We want the biaxial strain in the (001) plane at which the volume per atom of TiNbO4 (I-4m2) comes to 12.394 Å³, give or take 0.020 Å³, and we are finding it with MACE-MPA-0 in MACE 0.3.16. Runs are only possible at -1.2, 0, +1.2 and +2.4 %.

First up is the run at 0 %, which gives 12.505 Å³. Our current value is too high, and stretching a crystal usually gives it more volume. That tells us which side to search, so the next setting was −1.2 %, giving 12.396 Å³. We are now within the tolerance of the target, so no further runs are needed. In total the search took two runs.